Which of these 11 crystals of four elements has a band gap on the k-point mesh of 1.7 eV, within 0.1 eV? The band gap on the k-point mesh is calculated for one candidate at a time with PBE+U in VASP 6.6.1. Zero stands for any gap under 0.1 eV. Here is the formation energy of each candidate, from earlier calculations.

<table>
<tr><th>candidate</th><th>structure</th><th>formation energy (eV/atom)</th></tr>
<tr><td>SrV2TlF11</td><td>I4/m</td><td>-2.99</td></tr>
<tr><td>Ba5CrNi2O10</td><td>I4/mmm</td><td>-2.20</td></tr>
<tr><td>CrCuAg6F12</td><td>R-3</td><td>-1.72</td></tr>
<tr><td>V2Fe2Sb2O9</td><td>P2_1/c</td><td>-1.96</td></tr>
<tr><td>SrLa2Fe2O7</td><td>I4mm</td><td>-2.88</td></tr>
<tr><td>Li4AlNi3O8</td><td>R-3m</td><td>-1.89</td></tr>
<tr><td>VFe2O3F3</td><td>Pmn2_1</td><td>-2.36</td></tr>
<tr><td>Mn4GaInO7</td><td>P6_3/mmc</td><td>-2.02</td></tr>
<tr><td>RbMnGaF6</td><td>Imma</td><td>-3.03</td></tr>
<tr><td>CsK2V2F9</td><td>P6_3/mmc</td><td>-3.17</td></tr>
<tr><td>Ba2VOF6</td><td>Cc</td><td>-3.72</td></tr>
</table>

We can use a trend seen before in crystals of four elements: a higher formation energy mostly comes with a smaller band gap on the k-point mesh. It points to the next candidate.

Candidate one is Mn4GaInO7, which gives 0.1 eV. That is too low, so next is a crystal with a lower formation energy. This is SrLa2Fe2O7, at -2.88 eV/atom, and it gives 2.8 eV. By a linear estimate, the target needs a formation energy of about -2.53 eV/atom. Among the remaining crystals, VFe2O3F3 is closest at -2.36 eV/atom. Its result is 1.7 eV. Found it after three runs. The search ends.